The question is which of 10 crystals of the NiAs type comes within 0.080 μB of a net spin moment per atom of 1.038 μB. Calculations with PBE in Quantum ESPRESSO check one candidate at a time.

The density of states near the Fermi level of each candidate is known from earlier calculations and appears below.

| candidate | DOS within 0.2 eV of the Fermi level (states/eV per atom) |
|---|---|
| CoSe | 1.000 |
| MnBi | 0.473 |
| CrSe | 0.557 |
| MnSb | 0.596 |
| CrTe | 1.233 |
| FeTe | 1.999 |
| MnPd | 0.652 |
| NiPd | 1.819 |
| CrSb | 0.553 |
| FePd | 0.847 |

Earlier results on crystals of the NiAs type guide the selection. Where the density of states near the Fermi level is higher, the net spin moment per atom is mostly smaller.

1. The candidate CrSe goes first and gives 1.913 μB.
2. Since the value is too high, we choose CoSe, whose density of states near the Fermi level is higher at 1.000 states/eV per atom. Its result is 0.000 μB.
3. The last two results, joined by a straight line, call for a density of states near the Fermi level near 0.760 states/eV per atom. Among the candidates left, FePd at 0.847 states/eV per atom comes nearest and gives 1.629 μB.

After three runs, no candidate remains in the expected range. Judging by the results and the rule behind the search, the wanted crystal should have a density of states near the Fermi level between 0.847 states/eV per atom and 1.000 states/eV per atom. No untried crystal lies there. The closest result comes from FePd, with 1.629 μB.